We set out to find which of 9 crystals that contain carbon has a density of 11.611 g/cm³, within 0.200 g/cm³, calculating the density with HSE06 in the unnamed code for one candidate at a time. The table below gives the mean atomic mass of each candidate, which was known before the search began.

```
candidate	structure	mean atomic mass (u)
V2GaC	P6_3/mmc	45.9
ZrC	rock salt	51.6
Hf5NbC3	P31m	113.5
Hf2CN4	P-3m1	60.7
V4C3O	Cmmm	32.0
Sn2C	antifluorite	83.1
HfTa3C4	Pmmm	96.2
BeCN2	I-42d	12.3
HfTaNbC3	Imm2	81.4
```

The selection was guided by the trend seen earlier for crystals that contain carbon, in which a higher mean atomic mass mostly comes with a higher density.

The first candidate was HfTa3C4, whose density came out as 14.109 g/cm³. Since the value lay above the target, the next candidate was HfTaNbC3, which has a lower mean atomic mass of 81.4 u, and its calculation returned 11.811 g/cm³. The search therefore stopped with this crystal as the one being looked for.